## Looking through crystals of space group P-6m2 that contain oxygen for the right density of states near the Fermi level

Here the task was to find, among 11 crystals of space group P-6m2 that contain oxygen, a crystal with a density of states near the Fermi level of 0.663 states/eV per atom (tolerance 0.020 states/eV per atom). We worked through them one by one with PBEsol calculations in the unnamed plane-wave code.

From earlier calculations we already had the volume per atom of each candidate, listed below.

| candidate | volume per atom (Å³) |
|---|---|
| TaVCO | 11.512 |
| In2CdGeO6 | 13.036 |
| Y2AlCoO6 | 11.728 |
| Y2MnFeO6 | 12.246 |
| In2CdSnO6 | 13.729 |
| Y2CoNiO6 | 11.814 |
| In2CuSnO6 | 12.481 |
| Y2MnCoO6 | 12.006 |
| Y2CrCoO6 | 11.981 |
| Y2MnCrO6 | 12.240 |
| HfIn2CdO6 | 13.732 |

The choice was guided by earlier results for crystals of space group P-6m2 that contain oxygen, where those with a larger volume per atom mostly had a lower density of states near the Fermi level.

First up was Y2MnCrO6. Its density of states near the Fermi level was 0.251 states/eV per atom. That was too low, so the next crystal had a smaller volume per atom. It was TaVCO, with 11.512 Å³, and it gave 0.662 states/eV per atom. So this was the crystal we had been looking for.